At which pressure does the lattice parameter a of GaCdCuO3 (P3m1) come to 3.0262 Å? The tolerance is 0.0030 Å. To answer this, I ran PBEsol calculations in VASP. The set of possible settings is 0, 4, 8 and 12 GPa, and no others can be run.

The search begins at 8 GPa. Here the result is 3.0058 Å. So far the result is too low. Since pressure usually shortens the lattice parameters, the next setting should be 4 GPa. The run with 4 GPa gives 3.0280 Å. The search ends here. The setting 4 GPa gives 3.0280 Å, which meets the target. An interpolation between the runs gives about 4.32 GPa for exactly 3.0262 Å.